**Strain along [010] under uniaxial stress at which TiWSi2 (Pmc2_1) attains the wanted density**

At which strain along [010] under uniaxial stress does the density of TiWSi2 (Pmc2_1) come to 8.50 g/cm³, within 0.01 g/cm³? This is answered by PBEsol calculations carried out in VASP 6.6.1. The settings available for runs are limited to -1.5, -0.75, 0, +0.75 and +1.5 %.

The calculation at 0 % yields 8.44 g/cm³.

It is known that stretching a crystal usually lowers its density. With the current value too low, -1.5 % was therefore chosen next, and 8.50 g/cm³ was obtained.

Since the target is reached within the tolerance, the search is complete.